Sought is the pressure that brings the mean nearest-neighbour distance of AlGa2In2P5 (R3m) to 2.434 Å, to within 0.001 Å, as calculated with GFN1-xTB in tblite. Runs can be done only at 0, 0.5, 1 and 1.5 GPa.

A first calculation at 1.5 GPa yields 2.419 Å.
Next step: 1 GPa, chosen because the value is too low and pressure usually brings the atoms closer together. This run gives 2.424 Å.
A straight line through the last two runs reaches the target at about 0.00 GPa. The nearest available setting is 0 GPa, which gives 2.434 Å.
That result is close enough to the target of 2.434 Å, and the search stops after three runs.